The film height of Bi5SbS9 (single layer) depends on the biaxial strain in its plane. Runs with PBE in GPAW 26.7.0 are used to find where it comes to 6.474 Å, within 0.010 Å. Runs can only be done at 0, +1, +2 and +3 %. Nothing in between is available.

A first run at 0 % gives a value of 6.624 Å. With the first run at an extreme setting giving too high a value, there was only one way to go, and +2 % was run next, giving 6.475 Å. This lies within the tolerance, and the search ends.